## A search over crystals of two elements for a chosen value of Young's modulus

Which of 12 crystals of two elements has a Young's modulus of 68 GPa, to within 10 GPa? We calculate the Young's modulus with MACE-MPA-0 in MACE, one candidate at a time.

Below is the mean nearest-neighbour distance of each candidate, taken from earlier calculations.

| candidate | structure | mean nearest-neighbour distance (Å) |
|---|---|---|
| Ni5Pd | P-3m1 | 2.4898 |
| BaTe | rock salt | 3.5413 |
| AlNi3 | Cu3Au type | 2.5183 |
| In3Ir2 | P-3m1 | 2.7385 |
| GeAs | P4/mmm | 2.7093 |
| InIr3 | Cu3Au type | 2.8161 |
| IrRu5 | R32 | 2.6715 |
| GeC3 | P-4m2 | 1.7199 |
| Co2Ir | P3m1 | 2.5201 |
| KAs2 | cubic Laves | 3.1205 |
| PtRh2 | R32 | 2.7243 |
| LiAu8 | I4/mmm | 2.8703 |

Earlier results for crystals of two elements show that those with a larger mean nearest-neighbour distance mostly have a lower Young's modulus. We use this to guide the choice.

1. We begin with BaTe, for which the calculation gives 47 GPa.
2. We fall short of the target, so the next candidate is KAs2, with a smaller mean nearest-neighbour distance of 3.1205 Å. Its result is 52 GPa.
3. A linear estimate from the last two results points to a mean nearest-neighbour distance of about 1.7739 Å. Of those left, GeC3 is nearest at 1.7199 Å. It gives 376 GPa.
4. By a straight-line estimate, we want a mean nearest-neighbour distance of about 3.0513 Å. The remaining candidate closest to this is LiAu8, at 2.8703 Å, and it gives 63 GPa.

This crystal meets the requirement, which completes the search.